A series of PW91+SOC calculations with VASP 6.6.1 was used to identify the pressure at which the mean nearest-neighbour distance of TiPt (CsCl type) comes to 2.7560 Å, within 0.0020 Å. Calculations are available only at the following settings: 0, 3, 6 and 9 GPa.

An initial calculation at 3 GPa yields 2.7405 Å.

It is known that pressure usually brings the atoms closer together. As the value so far was too low, the search moved to 0 GPa, where the result was 2.7550 Å.

With 2.7550 Å at 0 GPa, the target of 2.7560 Å is reached after two runs.